The aim is to find the biaxial strain in the (11-20) plane at which the density of Fe2Mo (P6_3/mmc) reaches 9.432 g/cm³, within 0.020 g/cm³. This is determined by calculations with MACE-MPA-0 in MACE. Calculations are available only at the following settings: -0.75, 0, +0.75 and +1.5 %.

A first calculation is carried out at 0 %. It gives 9.399 g/cm³. At this stage the result is too low. It is known that stretching a crystal usually lowers its density. The search therefore moves to −0.75 %, where the calculated value is 9.477 g/cm³. The target of 9.432 g/cm³ lies between the results for −0.75 % and 0 %, which are neighbouring settings, but neither result is within the tolerance. The closer of the two is 0 %, with 9.399 g/cm³. Linear interpolation between the two results places the target at about −0.32 %.